Question: which of 13 crystals that contain lanthanum has a Debye temperature of 403.82 K, within 8.00 K? We calculate the Debye temperature with MACE-MPA-0 in MACE, one candidate at a time.

Known volumes per atom of the candidates, from earlier calculations:

<table>
<tr><th>candidate</th><th>structure</th><th>volume per atom (Å³)</th></tr>
<tr><td>NaLaSn2O6</td><td>Pmm2</td><td>13.620</td></tr>
<tr><td>La3BiCl4O4</td><td>I4mm</td><td>19.769</td></tr>
<tr><td>La2TiPbO6</td><td>R-3</td><td>15.348</td></tr>
<tr><td>LaSc2BiO6</td><td>P-3m1</td><td>15.061</td></tr>
<tr><td>LaYAl2O6</td><td>P-3m1</td><td>12.873</td></tr>
<tr><td>LaCuPO</td><td>R-3m</td><td>17.484</td></tr>
<tr><td>BaSrLaRuO6</td><td>R3</td><td>15.673</td></tr>
<tr><td>CaLa2MnO6</td><td>R-3</td><td>13.431</td></tr>
<tr><td>LaY5Nb2O14</td><td>C2/m</td><td>13.778</td></tr>
<tr><td>LaNiPd4</td><td>Cmmm</td><td>18.172</td></tr>
<tr><td>LaLuTa2O8</td><td>C2</td><td>12.994</td></tr>
<tr><td>La2CdSiO6</td><td>R-3</td><td>12.650</td></tr>
<tr><td>Ba2La2CuO6</td><td>I4/mmm</td><td>17.316</td></tr>
</table>

The choice is guided by earlier results for crystals that contain lanthanum, in which a larger volume per atom mostly meant a lower Debye temperature.

We start with NaLaSn2O6, which gives 478.21 K. The result is above the target, so we move to a larger volume per atom. BaSrLaRuO6 has 15.673 Å³ and gives 347.34 K. Join the last two results with a straight line and the target falls at a volume per atom near 14.787 Å³. We take LaSc2BiO6, with 15.061 Å³, and get 406.90 K. This is the crystal that was sought, with a value matching 403.82 K.